This search finds the pressure for which the change in volume per atom of BeSO4 (I-4) equals -17.73 % within 0.80 %. Calculations: PBEsol, Quantum ESPRESSO. Calculations exist for 4, 8, 12 and 16 GPa and for no other settings.

A first calculation at 4 GPa returns -10.58 %. The first run used an end setting and gave a value that was too high. Only settings on one side remain. The next is 12 GPa, which gives -22.07 %.

From the last two runs, a straight line hits the target at roughly 9.0 GPa. At 8 GPa, the closest setting, the result is -17.33 %. This is within the tolerance, so the search ends.